To see at which biaxial strain in the (001) plane Mg2SiSnN4 (C2) attains a density of 4.13 g/cm³, within 0.01 g/cm³, we run a sequence of calculations with PBE in VASP. It is worth stating the constraint explicitly: the only settings available for runs are 0, +1.2, +2.4 and +3.6 %.

A first run at 0 % yields 4.19 g/cm³.
The value so far is too high. Since stretching a crystal usually lowers its density, the next setting should lie on the side this indicates, and so we take +2.4 %, which gives 4.07 g/cm³.
From a linear estimate based on the last two runs, the target should lie near +1.2 %. The run at +1.2 %, as close as the settings allow, gives 4.13 g/cm³.
This is within the tolerance, and the search is complete after three runs.